Among 11 crystals that contain arsenic, the workflow searches for one with a band gap of 0.324 eV within 0.050 eV. The band gap is obtained from PBEsol+D3(BJ) calculations in Quantum ESPRESSO, one candidate at a time. Before these calculations, the structures had been relaxed with a different method, PBEsol.

The following table gives the mean atomic mass of every candidate, which is known in advance.

| candidate | mean atomic mass (u) |
|---|---|
| Ga6As5P (P3m1) | 68.7 |
| Al3InAs3N (Cm) | 54.3 |
| Ga7SbAs5P (R3m) | 72.5 |
| In4AsPN2 (Pm) | 74.1 |
| Al4Sb3As (I-42m) | 68.5 |
| Li2Mg2AsP (P-4m2) | 28.1 |
| In7SbAs5P (R3m) | 95.1 |
| GaAl3As4 (R3m) | 56.3 |
| Al7SbAs5P (R3m) | 51.2 |
| Na3SbAs2Br2 (Fmm2) | 62.5 |
| Na3SbAs2I2 (Fmm2) | 74.3 |

Previous results for crystals that contain arsenic point to a common trend, in which candidates with a higher mean atomic mass mostly have a smaller band gap. This trend is used to pick the next candidate. For the first candidate, In4AsPN2, the calculation gives 0.000 eV. Since the value is too low, a candidate with a lower mean atomic mass is chosen next. This is Na3SbAs2Br2, whose mean atomic mass is 62.5 u, and its result is 0.000 eV. To bring the value up, the next candidate should have a lower mean atomic mass. The choice is Al7SbAs5P, at 51.2 u, which gives 0.298 eV. That meets the target of 0.324 eV within the tolerance, and the search stops after three runs.